### Selecting from sheets that contain hafnium by their electron affinities

This section searches 9 sheets that contain hafnium for one with an electron affinity of 5.35 eV, to within 0.05 eV. Candidates are calculated one at a time with rVV10 in the unnamed plane-wave code. Earlier calculations give the mean nearest-neighbour distance for each candidate, as shown in the following table.

| candidate | form | mean nearest-neighbour distance (Å) |
|---|---|---|
| Hf2TiSe4S2 | 2 layers | 2.585 |
| HfTiSe2S2 | 2 layers | 2.523 |
| Zr2Hf3SeS9 | 2 layers | 2.579 |
| ZrHf2Se4S2 | 2 layers | 2.629 |
| HfIn2Se3 | single layer | 2.794 |
| HfW2O8 | single layer | 1.812 |
| HfSn3S8 | 2 layers | 2.601 |
| HfTiGe2Te8 | 2 layers | 2.768 |
| HfSe2 | 2 layers | 2.706 |

Earlier results suggest a useful rule for sheets that contain hafnium: where the mean nearest-neighbour distance is larger, the electron affinity is mostly smaller. The search followed this rule in choosing candidates. The first calculation is made for HfTiGe2Te8 and gives 4.45 eV. Since the result lies below the target, the next candidate should have a smaller mean nearest-neighbour distance. This is HfTiSe2S2, with 2.523 Å, and its calculation gives 5.60 eV. The last two results define a straight line that reaches the target at a mean nearest-neighbour distance of about 2.576 Å. Of the candidates not yet calculated, Zr2Hf3SeS9 (2.579 Å) is closest, and its result is 5.35 eV. With this result the search is complete: this crystal is the one that was looked for, and it took three runs to find it.